### Finding, among crystals of space group R3, a crystal that meets a required mean nearest-neighbour distance

The task is to find one of 12 crystals of space group R3 whose mean nearest-neighbour distance is 2.3758 Å, within 0.0300 Å. The mean nearest-neighbour distance is obtained from calculations with PET-OMAD-S in UPET 0.3.1, made for a single candidate at a time. The table below lists the mean atomic mass, already known, for each of the candidates.

| candidate | mean atomic mass (u) |
|---|---|
| Ga2InN3 | 49.38 |
| AlGaIn2S6 | 51.87 |
| MgZnSn2O6 | 42.31 |
| Ta3Nb3AlPt | 130.45 |
| BaSr2Al3Si3H3 | 40.07 |
| Ru4Si3Ge | 70.15 |
| Al6AsP5 | 32.64 |
| Nb3V3GaGe | 71.74 |
| Hf6W6Bi3Sb | 182.67 |
| Al3Pd3PtGe | 83.49 |
| Sn3TeSe3S2 | 87.20 |
| Ta3MoSe6 | 111.26 |

Previous calculations on crystals of space group R3 indicate that the mean nearest-neighbour distance is mostly larger where the mean atomic mass is higher. This relation, limited to crystals of space group R3, is used to choose the next candidate. Taking MgZnSn2O6 as the first candidate, we obtain a mean nearest-neighbour distance of 2.0361 Å. To raise the result, a crystal with a higher mean atomic mass is chosen, namely Ta3MoSe6 at 111.26 u, and it yields 2.5466 Å. A linear estimate through the last two points gives a mean atomic mass of about 88.19 u for the target. The remaining candidate closest to this is Sn3TeSe3S2, with 87.20 u, and the calculation gives 2.6612 Å. With Sn3TeSe3S2 the result moves away from the target rather than towards it. The mean atomic mass is thus not all that matters, though it still guides the further search. Since the result exceeds the target, we turn to a lower mean atomic mass and take Ga2InN3, with 49.38 u, which gives 1.9776 Å. On a linear estimate from the last two results, the target corresponds to a mean atomic mass of roughly 71.41 u. The closest remaining candidate is Nb3V3GaGe, at 71.74 u, which yields 2.5180 Å. Joining the last two results by a straight line suggests a mean atomic mass of about 65.86 u for the target. Among the crystals not yet calculated, Ru4Si3Ge, with 70.15 u, lies nearest, and its result is 2.3919 Å. This meets the target 2.3758 Å within the tolerance, and the search among the crystals concludes after six runs.